Using SevenNet-l3i5 in SevenNet, we look for the share of N replaced by P at which the mean nearest-neighbour distance of MgZnSi2N4 (P2_1) equals 1.93 Å to within 0.02 Å. Only the settings 0, 37.5, 62.5, 75 and 100 % can be computed, and the search is restricted to these values.

We start at 75 % and obtain 2.05 Å. The result lies above the target, but a single run says nothing about the direction. A second run at 37.5 % gives 1.94 Å. The result lies within the tolerance, which completes the search after two runs.